The strain along [010] under uniaxial stress at which NiPtSi2 (Pmn2_1) reaches a target density

We search for the strain along [010] under uniaxial stress that sets the density of NiPtSi2 (Pmn2_1) to 9.575 g/cm³ within 0.006 g/cm³. Each run uses PET-OMAD-S in UPET. Calculations are available only at -3, -1.5, 0, +1.5 and +3 %.

The initial setting is +1.5 %. It yields 9.545 g/cm³. The current result is too low. It is known that stretching a crystal usually lowers its density. This points to 0 %, which yields 9.572 g/cm³. The search is complete after two runs, as this result lies within the tolerance.